In this exercise, the density of states near the Fermi level of 11 crystals that contain boron is calculated candidate by candidate with r2SCAN+rVV10 in VASP 6.6.1, until one is found at 0.14 states/eV per atom within 0.01 states/eV per atom. The crystal structures used here had previously been relaxed with PBE+D3(BJ). For all candidates, the mean atomic mass is known in advance. The values are as follows.

```
candidate        mean atomic mass (u)
In2B2PN3 (P3m1)                  40.5
AlBAs2 (P-3m1)                   46.9
VSiBC (R3m)                      25.5
VSnBC (R3m)                      48.1
InBBiN (Cm)                      87.2
AlB3AsN3 (P3m1)                  22.0
Ga2B3PN4 (R3m)                   25.9
AlBAsN (Pmm2)                    31.7
Ga2B2PN3 (P3m1)                  29.3
AlBPN (Pmm2)                     20.7
GaB3SbN3 (Pmm2)                  33.2
```

Earlier results for crystals that contain boron show that those with a higher mean atomic mass mostly have a higher density of states near the Fermi level as well. This guides the choice of the next candidate.

1. Starting with In2B2PN3, we obtain 0.26 states/eV per atom.
2. This is too high, so a crystal with a lower mean atomic mass is taken next: AlB3AsN3, with a mean atomic mass of 22.0 u. It gives 0.11 states/eV per atom.
3. Too low a value calls for a higher mean atomic mass. The next candidate is Ga2B3PN4, at 25.9 u, and it yields 0.14 states/eV per atom.

This crystal is therefore the one sought, and the search ends here.